At which share of Cd replaced by Mg does the band gap of Cd6Te5Se (Cm) reach 1.9 eV, within 0.1 eV? I answer this with HSE06@PBE calculations in GPAW. The crystal structures come from an earlier relaxation with PBEsol. I can only run the calculations at 0, 33.3, 50, 83.3 and 100 %, so the answer must be picked from these settings.

My first run, at 100 %, gives 3.0 eV. Because the first setting was already the last one available in its direction, a value that is too high leaves me with one side to search. I pick 50 % and obtain 2.2 eV. A straight line through the last two runs reaches the target at about 31 %. The nearest setting available is 33.3 %, and it gives 1.8 eV. The result lies within the tolerance, so I am done after three runs.